The task: find one of 13 crystals of three elements whose maximum lasting d-shell moment is 3.20 μB, within 0.10 μB. We calculate candidates one by one with PBEsol+DMFT in w2dynamics 1.1.5 on the bands of Quantum ESPRESSO 7.5. Before these calculations we relax all structures with r2SCAN. The calculations assume a paramagnet at 600 K. We already know the maximum instantaneous d-shell moment of every candidate from earlier calculations. Here they are.

```
candidate,structure,max. instantaneous moment of a d shell (μB)
HfNb3O8,R-3m,1.5
InNiSn,I4/mmm,0.9
FeCo3Ge,Cmcm,2.7
Al2Ru3Mo3,R32,1.8
MnCoGe,P6_3/mmc,3.4
Ti5Se2S2,C2/m,1.6
MgNb2S4,Pnnm,1.7
TiWSi4,P4/nmm,1.6
TaRh6Mo,P-6m2,1.8
NbRuO4,Pmn2_1,1.4
AlNi5As,P4/mmm,1.0
VWO4,Pmn2_1,2.2
Ti3GaC2,P6_3/mmc,1.5
```

Earlier results for crystals of three elements show that those with a larger maximum instantaneous d-shell moment mostly have a larger maximum lasting d-shell moment. We use this to guide the choice. First we calculate AlNi5As. We get 0.02 μB. We need a higher value, so we move to a larger maximum instantaneous d-shell moment. FeCo3Ge has 2.7 μB and gives 2.52 μB. A straight line through the last two results puts the target at a maximum instantaneous d-shell moment of about 3.2 μB. MnCoGe comes nearest among those left, with 3.4 μB. It gives 3.14 μB. This crystal fits the target of 3.20 μB. We end the search here.